Tuning the volume per atom of Al3In3As2N4 (P3m1) by biaxial strain in the (0001) plane

Problem: find the biaxial strain in the (0001) plane for which the volume per atom of Al3In3As2N4 (P3m1) equals 17.50 Å³ within a tolerance of 0.03 Å³. Calculations use MACE-MPA-0 in MACE 0.3.16. Consider only -1.5, -0.75, 0, +0.75 and +1.5 %, since runs at any other setting are not possible here.

The first run, at 0 %, gives 17.20 Å³.

The current result is too low. It is known that stretching a crystal usually gives it more volume. The search therefore moves to +0.75 %, which gives 17.37 Å³.

A linear estimate based on the last two runs gives about +1.32 %. At +1.5 %, the nearest available setting, the result is 17.52 Å³.

Since this agrees with the target 17.50 Å³ within the tolerance, the search stops here.

For reference, every run is collected in the following table, in order of execution.

| strain (%) | volume per atom (Å³) |
|---|---|
| 0 | 17.20 |
| 0.75 | 17.37 |
| 1.5 | 17.52 |